### Finding the pressure that gives FeS2 (Pnnm) a set lattice thermal conductivity at 300 K

At which pressure would the lattice thermal conductivity at 300 K of FeS2 (Pnnm) come to 83.5 W/(m K), within 3.0 W/(m K)? We answered this with PET-OMAD-S runs in UPET. Runs were possible only at 0, 5, 10 and 15 GPa.

The first run, at 0 GPa, gave 64.9 W/(m K). Because the first run, at an extreme setting, already gave a value that was too low, the search could only move in one direction. 5 GPa came next and gave 76.9 W/(m K). A straight line through the last two runs reached the target at about 7.7 GPa. The nearest available setting was 10 GPa, which gave 89.7 W/(m K). No available setting reached the target of 83.5 W/(m K) within the tolerance. It lay between the results for the neighbouring settings 5 GPa and 10 GPa, of which 10 GPa was closer at 89.7 W/(m K). Drawing a straight line between the two gave about 7.6 GPa.

The following table records each run in the sequence in which it was performed.

```
pressure (GPa),lattice thermal conductivity at 300 K (W/(m K))
0,64.9
5,76.9
10,89.7
```